Target mean nearest-neighbour distance for YSc2InN4 (P2/m): a search over biaxial strain in the (001) plane

The question addressed is which biaxial strain in the (001) plane gives YSc2InN4 (P2/m) a mean nearest-neighbour distance of 2.2708 Å to within 0.0010 Å. The answer comes from a series of PBEsol calculations in GPAW 26.7.0. No runs can be made between the listed settings, which are 0, +0.75, +1.5 and +2.25 %.

The first run, at +2.25 %, gives 2.2952 Å. It is known that stretching a crystal usually moves its atoms apart. With the value so far too high, the workflow continues on the side this indicates and calculates +0.75 %, which yields 2.2786 Å. From the last two points, a linear estimate places the target at roughly +0.05 %. The run at 0 %, the closest setting on offer, returns 2.2704 Å. With this, the target of 2.2708 Å is met within the tolerance, and no further runs are needed.